**Search over biaxial strain in the (0001) plane for the target maximum zone-centre phonon frequency without LO shift of AlGaSbAs (P3m1)**

This memo records a search for the biaxial strain in the (0001) plane at which AlGaSbAs (P3m1) has a maximum zone-centre phonon frequency without LO shift of 309.7 cm⁻¹, within 1.0 cm⁻¹, using PBE in GPAW. Calculations can be carried out for -1.6, -0.8, 0, +0.8 and +1.6 % only, and at no other setting.

Starting at 0 %, the calculation gives 312.3 cm⁻¹. The result is above the target. A second run at +0.8 % is needed to see which way to go, and it gives 305.1 cm⁻¹. The results for the adjacent settings 0 % and +0.8 % enclose 309.7 cm⁻¹, yet each lies outside the tolerance. The closest result belongs to 0 % and amounts to 312.3 cm⁻¹. Joining the two results by a straight line gives an estimate of about +0.29 % for the target.